Target: a formation energy of -1.2380 eV/atom, within 0.0600 eV/atom, among 13 crystals that contain magnesium. Each candidate is calculated separately with PBEsol in the unnamed code. The mean atomic mass is already known for each candidate:

| candidate | mean atomic mass (u) |
|---|---|
| Mg6CuSb (Amm2) | 41.39 |
| MgTiN2 (P3m1) | 25.05 |
| MgZnTe2 (P-31m) | 86.22 |
| MgZnCu2O4 (Pmmm) | 35.10 |
| MgZn4S4O (Imm2) | 43.01 |
| Mg2SiGeSe6 (R3) | 62.32 |
| MgWSe4 (P2/c) | 87.34 |
| Mg3ZnHg2O6 (C2) | 52.96 |
| Ca3MgC4N8 (R-3m) | 19.04 |
| Mg3Zn2GeO6 (P3m1) | 31.02 |
| MgCd2Se2S (Cmc2_1) | 73.19 |
| MgPb2SeS2 (P-3m1) | 96.97 |
| MgSiO3 (Ibam) | 20.08 |

Among crystals that contain magnesium, a higher mean atomic mass has mostly gone with a higher formation energy in earlier results, so the search uses that as a guide.

Starting with MgZnTe2, the calculated formation energy is -0.4640 eV/atom. The result is above the target, so the next candidate should have a lower mean atomic mass. Mg2SiGeSe6 has 62.32 u and comes out at -0.5776 eV/atom. Too high. Going to a lower mean atomic mass, I picked MgZnCu2O4 (35.10 u), which gives -1.2766 eV/atom. That matches the target of -1.2380 eV/atom, and the search is done after three runs.